The effective hole mass is calculated with PBEsol in SIESTA 5.4.2 for one candidate at a time, until one of 11 crystals of four elements gives 1.035 mₑ within 0.030 mₑ.

Values of band gap already calculated for the candidates are collected in the following table.

| candidate | band gap (eV) |
|---|---|
| ZnCd3Se2S2 (Cmm2) | 0.95 |
| ScAl3Ga4P8 (Fmm2) | 1.51 |
| YSc2InN4 (P2/m) | 0.68 |
| Al2InAsP2 (P3m1) | 0.70 |
| LuY2ScO6 (P-6m2) | 3.01 |
| Zn3Cd2Se2S3 (R3m) | 1.33 |
| ZrSnPb2O6 (P4mm) | 2.22 |
| AlGa2In5P8 (Pm) | 0.92 |
| MgCdHgSe3 (P3m1) | 0.38 |
| TaNbV2O10 (Pm) | 1.66 |
| Mg4SnSe3S2 (R-3m) | 1.00 |

Earlier results for crystals of four elements show that those with a larger band gap mostly have a larger effective hole mass. This is used to guide the choice of candidates.

An effective hole mass of 0.237 mₑ is obtained for Al2InAsP2, the first candidate. Too low. A larger band gap is chosen next, that of Zn3Cd2Se2S3 (1.33 eV), which yields 0.300 mₑ. The result is too low. ZrSnPb2O6, whose band gap is larger at 2.22 eV, follows and gives 1.021 mₑ. This crystal is therefore the one that was sought, and the search ends.